## The pressure at which HfSnO4 (R-3m) reaches a chosen change in volume per atom

I looked for the pressure at which HfSnO4 (R-3m) has a change in volume per atom of -4.343 %, allowing 0.300 % either way, using SevenNet-l3i5 in SevenNet. The calculations can only be carried out at 5, 10, 15 and 20 GPa, so the answer is limited to these settings.

I began at 5 GPa, which gave -2.359 %.

With the extreme setting of the first run giving too high a result, every remaining candidate lay on a single side of it. Of these, 10 GPa was tried next, and the calculation returned -4.424 %.

As this is within the tolerance, no further runs were needed. The search took two runs in total.